Share of Cu replaced by Ag as a route to a target maximum zone-centre vibration frequency in CuI (zinc blende)

The share of Cu replaced by Ag is varied until the maximum zone-centre vibration frequency of CuI (zinc blende) comes to 160.2 cm⁻¹, within 0.9 cm⁻¹. The runs use PBEsol in GPAW. The available settings are 0, 25, 50, 75 and 100 %, and no others can be run.

At 25 %, the first value is 158.1 cm⁻¹.

That is too low. One run does not show which way to go, so a second run is made at 0 %. It gives 162.6 cm⁻¹.

The target of 160.2 cm⁻¹ falls between two neighbouring settings, 0 % and 25 %. Neither result is close enough. The closer of the two is 25 %, which gives 158.1 cm⁻¹. Drawing a straight line between the results, the target corresponds to about 13 %.